Finding the strain along [001] under uniaxial stress that gives CuBC4N4 (P-43m) the wanted birefringence

Question: which strain along [001] under uniaxial stress brings the birefringence of CuBC4N4 (P-43m) to -0.033, within 0.002? We use r2SCAN+D4 calculations in the unnamed plane-wave code to find out. The available settings are -4.5, -3, -1.5 and 0 %. No other values can be used.

At 0 %, the first run gives 0.000.
The result of the first run, at an end setting, is too high. This leaves settings on one side only. So −1.5 % is the next choice. It gives -0.016.
We draw a straight line through the last two results. It meets the target at about −3.1 %. We run at −3 %, the closest setting we have, and get -0.033.
This lies within the tolerance. The search took three runs.